For Cs2CdPbBr6 (Fm-3m), we vary the biaxial strain in the (001) plane until the density matches 4.849 g/cm³ to within 0.010 g/cm³, calculated with PBEsol in Quantum ESPRESSO 7.5. The accessible settings are restricted to -2, -1, 0, +1 and +2 %.

The search begins at +1 %, with a result of 4.783 g/cm³.
The value obtained so far is too low. It is known that stretching a crystal usually lowers its density, so the search moves to 0 % and obtains 4.853 g/cm³.
The result is close enough to the target of 4.849 g/cm³, so no further runs are needed.
Linear interpolation places exactly 4.849 g/cm³ at roughly +0.06 %.